The question to be answered is at which biaxial strain in the (001) plane the in-plane stress of Ba2SnPbO6 (P4/mmm) reaches -3.5 GPa, within 0.8 GPa. It is answered by calculations with PBE in VASP. It is assumed that runs are possible at -3, -1.5, +1.5 and +3 % and at no other settings.

At -3 %, the calculation yields -8.7 GPa.

The next setting is fixed by the observation that more stretching needs more tensile stress. As the present value is too low, the run is made at -1.5 %. It gives -4.0 GPa.

The result agrees with the target within the tolerance, so the search is stopped after two runs.